Calculations with PBE+D3 in VASP, made for one candidate at a time, are to find which of 11 crystals that contain indium has a density of states near the Fermi level of 0.360 states/eV per atom, within 0.010 states/eV per atom. The geometries come from an earlier relaxation with PBEsol. The following table gives the known mean atomic mass of every candidate.

```
candidate          mean atomic mass (u)
In2SbF (P4/nmm)                   92.60
In3BAs4 (R3m)                     81.87
GaIn2AsN2 (Imm2)                  67.05
InCu3O2 (R-3m)                    56.24
GaInSbAs (P3m1)                   95.31
In3Ag3SnSb (Pmm2)                113.57
InAuTe2 (R3m)                    141.75
In2BSb3 (Imm2)                   100.95
InAuSn (R-3m)                    143.50
InCd (P4/nmm)                    113.61
In2AuSb3 (Imm2)                  131.98
```

Earlier results for crystals that contain indium show that those with a higher mean atomic mass mostly have a higher density of states near the Fermi level. This relation guides the choice among the candidates.

First, In3BAs4 is calculated. Its density of states near the Fermi level comes out as 0.060 states/eV per atom.

Too low a result calls for a higher mean atomic mass. The choice falls on InAuSn, whose mean atomic mass is 143.50 u, and it gives 0.363 states/eV per atom.

This crystal is therefore the one sought, and the search ends.